# Biaxial strain in the (001) plane at which TaV2 (cubic Laves) attains the wanted density of states near the Fermi level

The biaxial strain in the (001) plane at which the density of states near the Fermi level of TaV2 (cubic Laves) reaches 1.297 states/eV per atom within 0.006 states/eV per atom is sought. It is determined by PBE calculations with FLEUR. Structures relaxed beforehand with PBEsol were used. Results can be obtained at 0, +1, +2 and +3 % and at no intermediate or additional settings.

The calculation at +2 % yields 1.236 states/eV per atom. Since the result is too low and one run does not show the direction, 0 % is tried next. The result is 1.296 states/eV per atom. This result lies within the tolerance of the target value, so no further runs were made.